This section determines, by calculation with PBEsol in Quantum ESPRESSO 7.5, the biaxial strain in the (001) plane that gives CaF2 (fluorite) a strain normal to the plane of -1.3 % to within 0.1 %. At settings other than -2.4, -1.2, +1.2 and +2.4 %, no runs could be done.

At +1.2 %, the first calculation yields -0.7 %. It is known that a crystal that is stretched in a plane usually gets thinner across it. With the current value too high, the search therefore moves to +2.4 %, where the result is -1.3 %. The result therefore agrees with the target of -1.3 % within the tolerance, and no further run is needed.